The task is to find which of 8 crystals that contain copper has a maximum zone-centre phonon frequency without LO shift of 660.59 cm⁻¹, within 9.00 cm⁻¹. The maximum zone-centre phonon frequency without LO shift is calculated for one candidate at a time, with PET-OMat-S+D3(BJ) in UPET 0.3.1. For all candidates, the mean atomic mass is known in advance. The values follow.

```
candidate	mean atomic mass (u)
TiCu2PbSe4 (I-4)	87.26
CuBiCl4 (C2/m)	69.05
Cu2O (Pn-3m)	47.70
CuBiSeO (P4/nmm)	91.87
Al5CuS8 (F-43m)	32.50
ZnGaCuSe3 (Cm)	72.59
LuCuBiI (P3m1)	143.60
Ga2Cu2Se3S (C2)	66.94
```

Earlier results for crystals that contain copper show a trend. Those with a higher mean atomic mass mostly have a lower maximum zone-centre phonon frequency without LO shift. This guides the choice. The rule applies only to crystals that contain copper.

The first candidate is CuBiSeO. Its maximum zone-centre phonon frequency without LO shift comes out at 431.04 cm⁻¹. The result is too low. Next comes Cu2O, with a lower mean atomic mass of 47.70 u. Its value is 659.20 cm⁻¹. This crystal is the one sought. The search ends.